# Finding the strain along [0001] under uniaxial stress that gives K2GeF6 (P-3m1) a set static permittivity

Task: find the strain along [0001] under uniaxial stress at which K2GeF6 (P-3m1) has a static permittivity of 7.87 ± 0.05, using PBEsol in VASP. You can run the calculation at -1.5, -0.75, 0, +0.75 and +1.5 %, but at no other setting.

A first calculation at +1.5 % yields 7.98. Since the first run, at an extreme setting, came out too high, the search can only move in one direction. 0 % is next and yields 7.50. The target lies between the results at 0 % and +1.5 %, so the next run is at +0.75 %: 7.71. The target 7.87 is bracketed by the neighbouring settings +0.75 % and +1.5 %, but neither result is close enough, so the search stops without a hit. +1.5 % is closest at 7.98. Interpolating linearly yields about +1.19 %.